Out of 14 crystals of space group Cc, the search looks for one with a volume per atom of 34.2 Å³ ± 0.9 Å³. Each candidate is calculated in turn with MACE-MPA-0 in MACE 0.3.16. The mean atomic mass of each candidate is already known and is listed below.

```
candidate,mean atomic mass (u)
Mg2SiGeO6,25
Ge2CSO,41
Ca2MgS3,33
Na4CuO3,25
YMg2NbO6,33
ZrHf3N2,109
AlGaO3,29
Ca2MgSe3,57
Sc4Ga2Ge3O15,32
SrGa2O4,42
Ca2MgTe3,81
Li3TaTe2Se2,77
PdPtSi2,89
HfSi2N4,42
```

Among crystals of space group Cc, a higher mean atomic mass has mostly gone with a larger volume per atom in earlier results, and the search uses this as a guide.

The first candidate is YMg2NbO6, with a volume per atom of 13.6 Å³. Since the result is below target, Ca2MgTe3 is chosen for its higher mean atomic mass of 81 u. It gives 41.3 Å³. The straight line through the two most recent results reaches the target at a mean atomic mass of about 69 u. Li3TaTe2Se2, whose mean atomic mass of 77 u is nearest, yields 34.0 Å³. This crystal is the one that was sought, and the search ends here.